Using r2SCAN in GPAW, we look for the biaxial strain in the (10-10) plane at which SiGe (P-6m2) has a volume per atom of 21.356 Å³, give or take 0.030 Å³. Calculations are only available at the following settings: -1.5, -1, -0.5 and 0 %.

At 0 %, the first run gives 21.456 Å³.
The value so far is too high. Since stretching a crystal usually gives it more volume, the next setting to try is −1 %, which gave 21.119 Å³.
Drawing a straight line through the last two results puts the target at about −0.30 %. We run at −0.5 %, the closest setting available, and get 21.287 Å³.
The search ends without a match. Results for −0.5 % and 0 %, two neighbouring settings, fall on either side of 21.356 Å³, and neither is close enough. The nearest is −0.5 %, which gave 21.287 Å³. Interpolating linearly between them gives about −0.30 % for the target.